A target band gap among crystals of space group P-3m1

The task is to find which of 13 crystals of space group P-3m1 has a band gap of 3.61 eV, within 0.10 eV. The band gap is calculated for one candidate at a time with PBE in VASP 6.6.1.

The table below collects the mean nearest-neighbour distance of all candidates, as obtained in earlier calculations.

| candidate | mean nearest-neighbour distance (Å) |
|---|---|
| Cs4NbBiCl12 | 2.762 |
| YSc2F9 | 2.047 |
| CoPtTe2 | 2.678 |
| Zr6CN5 | 2.300 |
| K2PtC2 | 2.129 |
| CsCu3O2 | 2.133 |
| CsAg3O2 | 2.358 |
| CoNi2Ge6 | 2.461 |
| BaSr2Hf3O9 | 2.242 |
| LaLuSc2O6 | 2.127 |
| ZnPtSn2 | 2.701 |
| Al2GaBr9 | 2.540 |
| CsAu3O2 | 2.355 |

Among crystals of space group P-3m1, a larger mean nearest-neighbour distance mostly goes with a smaller band gap, according to earlier results. This guides the choice of candidates.

First calculated is YSc2F9. Its band gap comes out as 6.39 eV. To lower the result, the search moves to a larger mean nearest-neighbour distance, choosing CsAg3O2 (2.358 Å). Its result is 1.38 eV. A straight line through the last two results puts the target at a mean nearest-neighbour distance of about 2.220 Å. Of the remaining candidates, BaSr2Hf3O9 comes nearest, at 2.242 Å, and gives 3.68 eV. With this value inside the tolerance, the crystal is the one sought, and the workflow finishes after three runs.